In this exercise, we look for the pressure at which TiH2 (fluorite) has a volume per atom of 6.953 Å³, to within 0.010 Å³. The calculations use rev-vdW-DF2 in CP2K. You can only run the calculation at the following settings: 0, 1.5, 3 and 4.5 GPa.

We start at 0 GPa and get 7.158 Å³. At this point the result is too high, and pressure lowers the volume per atom. The search therefore continues with 3 GPa, which yields 7.016 Å³. Fitting a straight line through the last two runs gives about 4.3 GPa for the target. The next run is therefore at 4.5 GPa, the nearest available setting, and gives 6.950 Å³. That is close enough to the target of 6.953 Å³, and we stop after three runs.